The density of AlAgSe2 (I-42d) should come to 4.68 g/cm³, within 0.05 g/cm³. I search over the share of Se replaced by S, with LDA in CP2K 2026.2. I can only run the calculation at 0, 25, 50, 75 and 100 %.

First run, at 75 %: 4.42 g/cm³.

Too low, direction unknown. I try 25 % and get 4.98 g/cm³.

A linear estimate gives about 52 %. I take 50 %, the nearest setting, and get 4.70 g/cm³.

That meets the target of 4.68 g/cm³, and I end the search.